### Target band gap: a search across crystals that contain carbon

This section describes how I searched 17 crystals that contain carbon for a band gap of 3.5 eV (within 0.2 eV), computing the band gap for each candidate in turn with HSE06@PBE in GPAW 26.7.0. Before these calculations, I relaxed all structures with PBEsol. For all candidates, the mean atomic mass is known beforehand. The values are listed below.

| candidate | mean atomic mass (u) |
|---|---|
| LiAg3C2O6 (P1) | 37.5 |
| SiC (zinc blende) | 20.0 |
| Li4C2S5O (P1) | 19.0 |
| Pt2GeCO2 (Pc) | 84.5 |
| NaLuC4 (Cm) | 41.0 |
| Na2PdC2 (P-3m1) | 35.3 |
| K2SiSnCO7 (P2_1/m) | 29.1 |
| Li2As2C (I4/mmm) | 35.1 |
| Si2SnC3 (P3m1) | 35.2 |
| Ca6P2TeC (P4/mmm) | 44.2 |
| SiGe5C6 (P31m) | 38.6 |
| BC2N (P222_1) | 12.2 |
| Pb2CO6 (C2) | 58.0 |
| NaCO2 (P2_1/c) | 16.7 |
| Ga2CS (P3m1) | 45.9 |
| SiC3 (P-4m2) | 16.0 |
| Ag2CO3 (C2/m) | 46.0 |

To choose among the candidates, I relied on earlier results for crystals that contain carbon: in these, the band gap is mostly smaller where the mean atomic mass is higher.

Starting with Na2PdC2, I obtain 1.6 eV.

The value is below the target. Moving to a lower mean atomic mass, I calculated BC2N, whose mean atomic mass is 12.2 u, and found 3.4 eV.

This crystal is therefore the one I was looking for.